Question: at what pressure is the volume per atom of BaSrNb2O6 (P4/mmm) equal to 12.82 Å³, within 0.06 Å³? Method: r2SCAN calculations with VASP. Keep in mind that runs can be done at 0, 5, 10 and 20 GPa and nowhere in between.

The search begins at 0 GPa, which gives 13.47 Å³.

The current value is too high. Since pressure lowers the volume per atom, we choose 5 GPa, and the result is 13.13 Å³.

A linear estimate from the last two runs points to about 9.6 GPa, so we run at 10 GPa, the closest setting, and get 12.84 Å³.

That is close enough to the target of 12.82 Å³, and we are done after three runs.